To find which of 12 crystals of four elements has a band gap of 3.933 eV within 0.200 eV, we run vdW-DF2 calculations in SIESTA, one candidate at a time. All calculations start from structures that had already been relaxed with PBE.

The candidates and their known mean atomic mass are as follows.

| candidate | mean atomic mass (u) |
|---|---|
| Sc2Al3BN6 (P3m1) | 22 |
| Al2Ga2BiAs3 (Pm) | 78 |
| KLaNb2O6 (P4/mmm) | 46 |
| Mg2CuAgAs2 (P-4m2) | 62 |
| AlGaIn2N4 (Cm) | 48 |
| Al2GaBAs4 (Pm) | 54 |
| LuGaIn2O6 (R3) | 57 |
| SrHfAl2O6 (Imm2) | 42 |
| ZnAl4CdO8 (F-43m) | 30 |
| Al2GaBN4 (Pm) | 24 |
| K2TaNbO6 (P4mm) | 45 |
| GaIn2BiO6 (R3) | 60 |

Earlier work on crystals of four elements suggests a helpful rule for them: where the mean atomic mass is higher, the band gap is mostly smaller. This guides the choice. The first candidate is LuGaIn2O6, with a band gap of 1.910 eV. With the result below the target, we try SrHfAl2O6, whose mean atomic mass of 42 u is lower. Its result is 4.049 eV. This crystal fits the target of 3.933 eV, which ends the search.